PBEsol calculations with Quantum ESPRESSO locate the pressure giving Be (hcp) a bulk modulus of 139.9 GPa (tolerance 1.0 GPa). The accessible settings are restricted to 0, 1.5, 3, 4.5 and 6 GPa.

At 0 GPa, the result is 125.8 GPa. The first run, at an extreme setting, gave a value too low, so only settings on one side remain. 1.5 GPa is next and gives 130.7 GPa. From a straight line through the last two points, the target lies near 4.3 GPa. The run at 4.5 GPa, closest to it, yields 140.6 GPa. This meets the target of 139.9 GPa within tolerance, ending the search after three runs.